Question: which thickness of a hydrogen-capped film with (111) faces brings the minimum direct gap of Si (diamond) to 3.103 eV, within 0.020 eV? Method: PBE0@PBE in GPAW 26.7.0. The crystal structures had been relaxed with PBEsol before these calculations. Only 6.3, 9.4, 12.5 and 15.7 Å can be used as settings.

First run: 3.442 eV at 6.3 Å.

The search began at the end of the range. That first value was too high. So the remaining settings all lie on one side. Next comes 12.5 Å, which gives 3.114 eV.

This is within the tolerance of the target. The search ends.